We have 10 crystals that contain aluminium, and we want to find one with a minimum direct gap of 2.688 eV, within 0.080 eV. The minimum direct gap is calculated with SCAN in VASP 6.6.1, one candidate at a time. These calculations did not relax the structures themselves. The structures had already been relaxed with r2SCAN.

For each candidate, the mean atomic mass is already available. The table below lists it.

| candidate | structure | mean atomic mass (u) |
|---|---|---|
| Al2HgS4 | I-4 | 54.7 |
| AlSb | zinc blende | 74.4 |
| NaHf2AlO6 | P4/mmm | 50.3 |
| Al4CdAs4Te | R3m | 64.8 |
| AlBP2 | P3m1 | 24.9 |
| ScAl3N4 | Cm | 22.7 |
| Al3GaAsP3 | Pmm2 | 39.8 |
| Al2InBN4 | P3m1 | 29.5 |
| AlIn3As4 | Cm | 83.9 |
| AlInO3 | R-3c | 38.0 |

Among crystals that contain aluminium, a higher mean atomic mass mostly goes together with a smaller minimum direct gap, as earlier results show. This gives us a useful hint for choosing the next candidate.

Our first choice is NaHf2AlO6, and the calculation gives 0.748 eV.

Since the value is too low, a crystal with a lower mean atomic mass is chosen next. This is ScAl3N4, with 22.7 u, and it gives 4.375 eV.

Joining the last two results with a straight line points to a mean atomic mass near 35.5 u. We choose AlInO3, whose mean atomic mass of 38.0 u is closest, and get 2.736 eV.

Because this result is within the tolerance, this crystal is the one we were looking for.